Calculations with r2SCAN, run in VASP 6.6.1, are used to find the pressure at which W3Mo5N8 (P-6m2) has a lattice parameter c of 22.67 Å to within 0.02 Å. The choice of setting is confined to 0, 5, 10 and 20 GPa.

The first run, at 0 GPa, gives 22.98 Å. Current value: too high. As pressure usually shortens the lattice parameters, the search turns to 10 GPa, which returns 22.82 Å. Drawing a straight line through the last two results gives about 19.4 GPa, so the next run is at 20 GPa, the nearest setting. It gives 22.67 Å. This is within the tolerance, so the search ends.

The complete set of runs, listed in the order performed, is as follows.

```
pressure (GPa)	c (Å)
0	22.98
10	22.82
20	22.67
```